The question here is which biaxial strain in the (100) plane brings the minimum optical phonon frequency of Li2CO3 (C2/c) to 102 cm⁻¹, within 1 cm⁻¹. We answer it with PBE calculations in VASP. The choice is limited to the settings that can actually be calculated, namely -2.25, -1.5, -0.75 and 0 %.

The first run, at 0 %, gives 93 cm⁻¹. The opening run sat at one end of the range of settings, and its value was too low. With only one direction left to explore, we move to -0.75 %, which produces 95 cm⁻¹.

The value is heading toward the target but falls short, so we push on to -2.25 %, which gives 102 cm⁻¹. That is close enough, and the search ends.